For Ni3Sn4 (C2/m), we looked for the biaxial strain in the (001) plane at which the volume per atom was 18.44 Å³, give or take 0.01 Å³. We ran SevenNet-0 in SevenNet at one setting after another. We could only run calculations at 0, +0.5, +1 and +1.5 %, so we limited the search to these settings.

We began with a run at +1.5 %, which gave 18.52 Å³.

At this point the value was too high. We knew that stretching a crystal usually gives it more volume, so we chose +1 % as the next setting, on the side that this pointed to. It gave 18.44 Å³.

The value lay within the tolerance, and the search was complete after two runs.